### Which of the crystals that contain nitrogen has the wanted effective hole mass

Question: which of 8 crystals that contain nitrogen has an effective hole mass of 0.23 mₑ, within 0.03 mₑ? Method: PBEsol in VASP, one candidate per run. Earlier calculations provide these values of the band gap:

| candidate | structure | band gap (eV) |
|---|---|---|
| LiCSN | R3m | 4.3 |
| Sc5In2N7 | I-4m2 | 1.7 |
| LuMgNO | P4/mmm | 0.7 |
| PtAsN | P2_13 | 0.8 |
| MgBe2N2 | P-3m1 | 4.0 |
| GaInB2N4 | Cm | 1.9 |
| ScAl4InN6 | C2/m | 2.4 |
| GaBN2 | P-4m2 | 3.0 |

For crystals that contain nitrogen, the band gap and the effective hole mass mostly rise together. Earlier results show this. The choice of the next candidate follows it.

The search starts with GaBN2. The result is 0.54 mₑ. This is too high. A crystal with a smaller band gap is next: GaInB2N4, with 1.9 eV. It gives 0.69 mₑ. GaInB2N4 did not behave as the rule of thumb expects. Its result went further from the target. So the band gap alone does not decide. With the result too high, LuMgNO is chosen for its smaller band gap of 0.7 eV. It returns 0.23 mₑ. This crystal is the match. The search took three runs.